# Finding a crystal with a specified volume per atom among crystals that contain yttrium

A volume per atom of 14.5 Å³, with a tolerance of 0.3 Å³, is to be found among 10 crystals that contain yttrium. Each candidate is calculated separately with SevenNet-l3i5 in SevenNet. For each candidate, the mean atomic mass is already available:

```
candidate  structure  mean atomic mass (u)
La2LuYO6        P3m1                 63.77
Y2SeO2        I4/mmm                 57.76
LaYScAlO6        I-4                 39.57
Ho3YN4         Pm-3m                 79.97
YSc2N3         P-3m1                 36.81
YGaCu2S4         I-4                 51.75
LuYMgGe2        Cmmm                 86.69
LuYO3           R-3c                 62.37
YAlGaN3         P2_1                 37.94
YSc2In2N5        P-1                 47.85
```

Among crystals that contain yttrium, mean atomic mass and volume per atom mostly rise together according to earlier results. This trend was used to pick the next candidate. Starting with LuYO3, a value of 14.1 Å³ is found. As the result is below the target, Ho3YN4 was chosen next for its higher mean atomic mass (79.97 u). This gives 14.6 Å³. With the target of 14.5 Å³ matched within tolerance, the search ends at this crystal after two runs.